We want to find the pressure at which the mean nearest-neighbour distance of LiF (rock salt) comes to 1.9207 Å, to within 0.0060 Å, and use r2SCAN calculations in VASP for this purpose. It is worth keeping in mind that the runs are limited to a fixed set of settings, namely 0, 5, 10 and 20 GPa.

We start at 0 GPa and obtain 1.9894 Å. As pressure usually brings the atoms closer together, and the present value is too high, the search moves towards 5 GPa. With this setting we obtain 1.9535 Å. A linear estimate based on the last two runs places the target at roughly 9.6 GPa. At 10 GPa, the closest setting we can use, the result is 1.9238 Å. With this value inside the tolerance, the search is complete after three runs.